**Selection among lanthanum-doped crystals by change in volume per atom**

The task is to find, among 13 lanthanum-doped crystals, one with a change in volume per atom within 0.200 % of 2.615 %. Each candidate requires a separate PBEsol calculation in Quantum ESPRESSO.

The table lists the distance to the site's neighbours of each candidate as obtained in earlier calculations.

<table>
<tr><th>candidate</th><th>crystal structure</th><th>defect</th><th>mean distance to neighbours (Å)</th></tr>
<tr><td>CdO</td><td>wurtzite</td><td>La-doped, cell of 36 atoms</td><td>2.297</td></tr>
<tr><td>YTaO4</td><td>P2_1</td><td>La-doped, cell of 24 atoms</td><td>2.417</td></tr>
<tr><td>MgCd3O4</td><td>Amm2</td><td>La-doped, cell of 32 atoms</td><td>2.284</td></tr>
<tr><td>CaHF</td><td>half-Heusler</td><td>La-doped, cell of 24 atoms</td><td>2.414</td></tr>
<tr><td>Ba3SrNb2O9</td><td>P-3m1</td><td>La-doped, cell of 30 atoms</td><td>2.840</td></tr>
<tr><td>Sr3Ti2O7</td><td>I4/mmm</td><td>La-doped, cell of 48 atoms</td><td>2.705</td></tr>
<tr><td>HfO2</td><td>P4_2/nmc</td><td>La-doped, cell of 24 atoms</td><td>2.415</td></tr>
<tr><td>CaLi2</td><td>cubic Laves</td><td>La-doped, cell of 24 atoms</td><td>3.613</td></tr>
<tr><td>Hf3TiO8</td><td>P-43m</td><td>La-doped, cell of 48 atoms</td><td>2.209</td></tr>
<tr><td>BaSrVSbO6</td><td>F-43m</td><td>La-doped, cell of 40 atoms</td><td>2.755</td></tr>
<tr><td>BaSnO3</td><td>cubic perovskite</td><td>La-doped, cell of 40 atoms</td><td>2.813</td></tr>
<tr><td>Mg2ZrO4</td><td>Imma</td><td>La-doped, cell of 28 atoms</td><td>2.308</td></tr>
<tr><td>Sr2TiNbO6</td><td>I4/m</td><td>La-doped, cell of 30 atoms</td><td>2.774</td></tr>
</table>

Among lanthanum-doped crystals, a larger distance to the site's neighbours has in earlier results mostly gone with a smaller change in volume per atom. The choice of candidates follows this rule.

The first candidate is La-doped CdO, with a change in volume per atom of 0.815 %. The value is below the target, which calls for a smaller distance to the site's neighbours. La-doped Hf3TiO8, at 2.209 Å, gives 2.725 %. With this result the crystal matches the target of 2.615 % within the tolerance, and the search stops.